# Setting the volume per atom of ZrTiN2 (P4/mmm) by adjusting the biaxial strain in the (110) plane

Here I determine the biaxial strain in the (110) plane at which ZrTiN2 (P4/mmm) reaches a volume per atom of 11.140 Å³, within 0.020 Å³, by calculation with PBE in CP2K. The settings available to me are -1, -0.5, 0, +0.5 and +1 %, and nothing in between.

A first run at 0 % yields 10.996 Å³. The result is too low. I know that stretching a crystal usually gives it more volume, so the next setting is +1 %. It gives 11.171 Å³. With the target between the values at 0 % and +1 %, I go to +0.5 % and find 11.084 Å³. Since +0.5 % and +1 % are adjacent settings whose results straddle the target of 11.140 Å³, and both fall outside the tolerance, no setting succeeds. I report +1 % as the closest, with 11.171 Å³, and an interpolated estimate of about +0.82 %.